Screening of point defects in crystals that contain bismuth for a chosen maximum gap near the Fermi level

The question is which of 11 point defects in crystals that contain bismuth has a maximum gap near the Fermi level of 1.972 eV, within 0.070 eV. The maximum gap near the Fermi level is calculated with r2SCAN+D3(BJ) in VASP, one candidate at a time.

Earlier calculations give the distance to the site's neighbours for every candidate. The table lists them.

| candidate | crystal structure | defect | mean distance to neighbours (Å) |
|---|---|---|---|
| BiSBr | Pnma | Hf-doped, cell of 24 atoms | 2.65 |
| BiSeI | Pnma | Te-doped, cell of 24 atoms | 3.12 |
| BiSI | Pnma | Te-doped, cell of 24 atoms | 3.12 |
| BiSbTe3 | R3m | 25% Pb | 3.19 |
| BiSbSe3 | Pnma | 25% Sn | 3.03 |
| Bi2Te2S | R-3m | Sb-doped, cell of 35 atoms | 2.98 |
| Bi2Sb4Te9 | P-3m1 | 11.1% As | 2.93 |
| Bi2BrClO2 | P4mm | Cd-doped, cell of 24 atoms | 2.38 |
| BiSbTe2S | R3m | Cd-doped, cell of 35 atoms | 2.91 |
| BiSbTe2Se | R3m | I-doped, cell of 30 atoms | 3.24 |
| Bi3SbTe3Se3 | Cm | Pb-doped, cell of 30 atoms | 3.13 |

Guide for the search: earlier results for point defects in crystals that contain bismuth. In these, the maximum gap near the Fermi level is mostly smaller where the distance to the site's neighbours is larger.

1. BiSbTe3 with 25% Pb is calculated first. It gives 0.414 eV.
2. The value lies below the target. So the next candidate should have a smaller distance to the site's neighbours. Hf-doped BiSBr is chosen, at 2.65 Å. Its result is 1.986 eV.

The condition is fulfilled by this crystal. No further candidates are examined.